# Choosing pressure to set the band gap of GaAs (zinc blende)

I search for the pressure that brings the band gap of GaAs (zinc blende) to 0.471 eV ± 0.010 eV, calculating with PBEsol in VASP. The settings I can compute are limited to 0, 0.5, 1, 1.5 and 2 GPa.

Starting at 0 GPa, I get 0.428 eV. My first run used the setting at one end of the range, and its result came out too low. That leaves only settings on one side, so I ran 0.5 GPa next, which gives 0.478 eV. The search ends at 0.5 GPa, which gives 0.478 eV, within the tolerance. It took two runs. Exactly 0.471 eV would lie at roughly 0.430 GPa, interpolating between runs.